The question was which of 13 films with (10-11) faces had a surface energy of 0.79 J/m², within 0.10 J/m². We calculated the surface energy one candidate at a time, with PET-MAD-S 1.6 in UPET 0.3.1.

Earlier calculations gave the mean nearest-neighbour distance of each candidate. The table lists them.

```
candidate       crystal structure    film  mean nearest-neighbour distance (Å)
Bi(10-11)                    R-3m  11.3 Å                                3.074
MgAl2(10-11)                P-3m1   5.1 Å                                2.748
AlAg(10-11)                  R-3m  10.2 Å                                2.698
RhRu2(10-11)            CdI2 type  11.0 Å                                2.589
Ta2N(10-11)                 P-31m   6.7 Å                                2.081
In(10-11)                    R-3m   8.6 Å                                3.311
PdIr(10-11)                  R-3m   7.1 Å                                2.639
In2S3(10-11)                 R-3c   5.5 Å                                2.455
BaSi2(10-11)            CdI2 type  11.6 Å                                2.707
IrRu(10-11)                 P-3m1   9.1 Å                                2.591
PtTe(10-11)                  R-3m  10.1 Å                                2.592
Nb2WMo2(10-11)               R-3m  11.3 Å                                2.679
In2O3(10-11)                 R-3c   6.9 Å                                2.097
```

Earlier results for films with (10-11) faces showed a pattern. Those with a larger mean nearest-neighbour distance mostly had a lower surface energy. This guided the choice.

We started with RhRu2(10-11). It gave 3.02 J/m².

Too high. The next candidate needed a larger mean nearest-neighbour distance. Bi(10-11) had 3.074 Å and gave 0.35 J/m².

Below the target. A crystal with a smaller mean nearest-neighbour distance was needed. We took MgAl2(10-11) (2.748 Å), which gave 0.72 J/m².

That result lay within the tolerance. This was the crystal looked for, found after three runs.